At which number of layers does the band gap of GeSe (Pnma) come to 1.426 eV, within 0.010 eV? We answer this with HSE06 calculations in VASP 6.6.1. The crystal structures stem from an earlier rev-vdW-DF2 relaxation. Runs are available at 1, 2, 3 and 5 layers and at no other setting.

At 1 layer, the first calculation yields 1.520 eV. With the first run at an end setting already too high, the search continues in the one direction left open. It tries 3 layers and obtains 1.360 eV.

With the target between the values at 1 layer and 3 layers, we try 2 layers, between the two, and get 1.423 eV. This falls inside the tolerance, and no further run is needed.